Sought: the biaxial strain in the (001) plane at which ScAlN2 (P-4m2) has a minimum direct gap of 3.32 eV, within 0.01 eV. Calculated with r2SCAN in GPAW. All calculations used structures relaxed earlier with PBEsol. The settings open to calculation are -1, 0, +1 and +2 %, and no others.

At 0 % the result is 3.39 eV. This is too high, and one run does not show which way to go. A second run at +2 % gives 3.32 eV. Result at +2 %: 3.32 eV. This meets the target of 3.32 eV.